# The electronic permittivity of Ba2ZnMoO6 (Fm-3m) as a function of pressure

The goal is an electronic permittivity of 5.508 for Ba2ZnMoO6 (Fm-3m), within 0.005. We vary the pressure and calculate with PBEsol in the unnamed plane-wave code. Calculations are available only at 0, 4, 8, 12 and 16 GPa.

A first run at 4 GPa yields 5.452. This is too low. One run does not show which way to go. A second run at 8 GPa gives 5.479. A linear estimate from the last two runs gives about 12.3 GPa. We run at 12 GPa, the closest setting, and obtain 5.506. The result lies within the tolerance. The search ends after three runs.